At which biaxial strain in its plane does the maximum zone-centre phonon frequency without LO shift of C (single layer) equal 1698 cm⁻¹, within 9 cm⁻¹? r2SCAN calculations in VASP 6.6.1 are used to answer this. Runs are available at -1.6, -0.8, 0, +0.8 and +1.6 % and at no intermediate or further settings.

At 0 %, the first calculation gives 1597 cm⁻¹. The result is too low. A second run at +1.6 % is needed to see the direction of the change and gives 1505 cm⁻¹.

From the last two runs, a linear estimate gives roughly -1.76 %. The next run is therefore at -1.6 %, the nearest possible setting, and gives 1693 cm⁻¹. This is within the tolerance, so the search ends after three runs.